Goal: among 14 crystals that contain silicon, find one whose effective electron mass is 0.155 mₑ within 0.010 mₑ. Method: LDA calculations in GPAW, one candidate after another. From earlier calculations, the band gap of every candidate is already known:

```
candidate        structure  band gap (eV)
Mg2SiSnN4              I-4           2.33
SiGe                  R-3m           0.32
SnSiO4                 I-4           3.34
Ca4SiI3Br            P-43m           0.53
HfSi4GeN8              R3m           1.44
Ca2MgCdSi4O12           C2           4.28
YTaSi2O8             I-4m2           3.53
SiPbC2               P-4m2           1.15
SiGe2SnO8             Imm2           2.01
Ca4SiIBr3            P-43m           0.38
Sr2SiGeO6           P4/mmm           1.43
SiPbC2                P3m1           0.30
SiGeSn6O16            Pmmm           1.33
SiC            zinc blende           1.30
```

Earlier results for crystals that contain silicon show that those with a larger band gap mostly have a larger effective electron mass. This rule guides the choice of the next candidate. First, HfSi4GeN8 is calculated. The result is an effective electron mass of 0.367 mₑ. To lower the result, we choose a smaller band gap. The candidate Ca4SiI3Br (0.53 eV) gives 0.196 mₑ. The result is above the target. The next choice is a crystal with a smaller band gap: Ca4SiIBr3, at 0.38 eV. It gives 0.152 mₑ. No further crystals need to be checked, because this result is within the tolerance. This crystal is the one that was looked for.